In this exercise, the minimum direct gap of 9 crystals of space group Cm is calculated one candidate at a time, using LDA in VASP 6.6.1, until one comes within 0.100 eV of 3.401 eV. Each crystal structure was first relaxed with PBE, and the calculations were then performed on the relaxed structures. The mean atomic mass needs no calculation, as it is known for all candidates. It is shown in the table below.

```
candidate  mean atomic mass (u)
Ge2TeS                    76.23
Zn2CdO3                   48.53
TiSiC2                    24.99
Ge4SnTe4S                 95.17
Sc2SiGeO7                 27.51
Al3BiO6                   38.59
HfSiN2O                   50.12
MgZnO2                    30.42
Sc2Al3BN6                 22.14
```

For crystals of space group Cm, previous calculations suggest that as the mean atomic mass rises, the minimum direct gap tends to fall. We choose the next candidate on that basis. The search begins with Sc2SiGeO7, for which the result is 4.402 eV. The value lies above the target, and the next choice is therefore Zn2CdO3, with a higher mean atomic mass of 48.53 u. Its result is 0.169 eV. A linear estimate from the last two results suggests a mean atomic mass of about 32.48 u. Among those left, MgZnO2 is nearest, with 30.42 u. Its result is 1.840 eV. Over three runs, no crystal matched. Taking the results and the search rule together, the mean atomic mass of the crystal sought ought to lie between 27.51 u and 30.42 u. No candidate left untried has a value in that range, so the search ends here. The best result was 4.402 eV, for Sc2SiGeO7.